We have 8 crystals of space group Cmcm that contain germanium. We want one with a mean nearest-neighbour distance of 3.1125 Å, give or take 0.0100 Å. Each candidate is calculated separately with MACE-MPA-0 in MACE 0.3.16. We do know the mean atomic mass of every candidate. The table lists it:

| candidate | mean atomic mass (u) |
|---|---|
| ZrGe2 | 78.83 |
| ScGe | 58.79 |
| Sc3Co2Ge3 | 58.83 |
| YGe | 80.77 |
| LaCrGe2 | 84.04 |
| TiGe | 60.25 |
| LaGe | 105.77 |
| Na2Ge2Se5 | 65.12 |

We can lean on earlier results for crystals of space group Cmcm that contain germanium. In those, the mean nearest-neighbour distance is mostly larger where the mean atomic mass is higher. So we pick candidates with that in mind.

We start with YGe. The result is 2.8443 Å. Too low. We move to LaGe, whose mean atomic mass is higher at 105.77 u. That gives 3.1188 Å. That result falls inside the tolerance. The search ends here with this crystal, after two runs.